# Which strain along [010] under uniaxial stress puts the minimum direct gap of Ge4Se3S (Pm) where we want it

To find the strain along [010] under uniaxial stress that brings the minimum direct gap of Ge4Se3S (Pm) to 1.23 eV (within 0.01 eV), I ran a series of G0W0@PBE calculations with VASP. The crystal structures were relaxed beforehand with r2SCAN+rVV10, not with the method used for these values. You can't pick an arbitrary value here. Runs are possible only at -2, -1, 0, +1 and +2 %.

The run at 0 % is the starting point, and it yields 1.29 eV. Too high, but a single run doesn't show the trend. A second run at +2 % gives 1.40 eV. The linear estimate through the last two runs is about −1.1 %. Running the nearest setting, −1 %, gives 1.23 eV. The result is within the tolerance around the target, which ends the search after three runs.

Below is a summary of every calculation mentioned above, listed in the order it was done.

\begin{tabular}{lr}
\hline
strain (\%) & minimum direct gap (eV) \\
\hline
0 & 1.29 \\
2 & 1.40 \\
-1 & 1.23 \\
\hline
\end{tabular}